Screening crystals of space group P-4m2 by band gap

There are 9 candidates, all crystals of space group P-4m2. The goal is a band gap of 1.735 eV, with a tolerance of 0.100 eV. Calculations use revPBE in FLEUR MaX-R8.1, one crystal at a time. Structure relaxation used a different method: PBE.

Below, each candidate appears with its known mean atomic mass.

\begin{tabular}{lr}
\hline
candidate & mean atomic mass (u) \\
\hline
Ti2Pt2SiGe & 98 \\
GaInAs2 & 84 \\
CdSnN2 & 65 \\
GaAlP2 & 40 \\
LaTaO4 & 64 \\
ScNbO4 & 34 \\
ScTaO4 & 48 \\
LaNbO4 & 49 \\
YTaO4 & 56 \\
\hline
\end{tabular}

The choice is guided by earlier results for crystals of space group P-4m2. There, a higher mean atomic mass usually means a smaller band gap. The search starts with CdSnN2. The result is 0.000 eV. The result falls short of the target. So the search moves to a lower mean atomic mass, picking ScNbO4 (34 u). The result is 1.923 eV. A straight line through the last two results puts the target at a mean atomic mass of about 37 u. Of the remaining candidates, GaAlP2 comes nearest, at 40 u. It gives 1.698 eV. The result matches 1.735 eV. This crystal is the answer.